**Search over volume per atom for a chosen pressure of InSb (CsCl type)**

The target is a pressure of −3.1 GPa for InSb (CsCl type), with a tolerance of 0.2 GPa. The setting varied is the volume per atom. Each run uses PBEsol in the unnamed plane-wave code. Calculations are available only at 25.739, 25.926, 26.769, 27.602 and 29.034 Å³.

A first calculation at 26.769 Å³ yields −1.9 GPa.

A result that is too high calls for a change of setting. The change is chosen because a smaller volume means a higher pressure. 27.602 Å³ is taken next. It yields −3.0 GPa. The result matches the target of −3.1 GPa within the tolerance. No further run is needed.